A target density among crystals of three elements

To find which of 10 crystals of three elements reaches a density of 2.8 g/cm³ within 0.1 g/cm³, the candidates are calculated one by one with r2SCAN+D3(BJ) in GPAW. The following table gives the known mean atomic mass of every candidate.

| candidate | structure | mean atomic mass (u) |
|---|---|---|
| SnSeS | P6_3mc | 76.6 |
| GaInS2 | P-3m1 | 62.2 |
| Al2SeS | Cm | 41.2 |
| Zn2PF | P-6m2 | 45.2 |
| TiWSe4 | Pmma | 91.3 |
| LiBeSb | P6_3/mmc | 45.9 |
| GaAlAs2 | P-4m2 | 61.6 |
| Zr2TeSe3 | Cm | 91.2 |
| InCuCl4 | C2/m | 53.4 |
| HfTeS | C2/m | 112.7 |

Within crystals of three elements, earlier results show that the density is mostly higher where the mean atomic mass is higher. This tendency guides the selection.

1. The first candidate is SnSeS, with a density of 5.2 g/cm³.
2. With the value too high, Al2SeS follows, having a lower mean atomic mass of 41.2 u. It gives 2.8 g/cm³.

Since the result is close enough to the target of 2.8 g/cm³, this is the crystal sought, found after two runs.